For GeC (P3m1), the biaxial strain in the (0001) plane is to be found at which the volume per atom comes to 11.591 Å³, with a tolerance of 0.040 Å³. The runs are done with PBEsol+D3(BJ) in VASP. Runs can be performed at the following settings only: -4.5, -3, -1.5 and 0 %.

At 0 %, a value of 11.921 Å³ is found in the first run. It is known that stretching a crystal usually gives it more volume. With the current value too high, the search was therefore moved to −1.5 %, which gave 11.615 Å³. The result lies close enough to the target, and no further runs are needed. In total, two runs were made.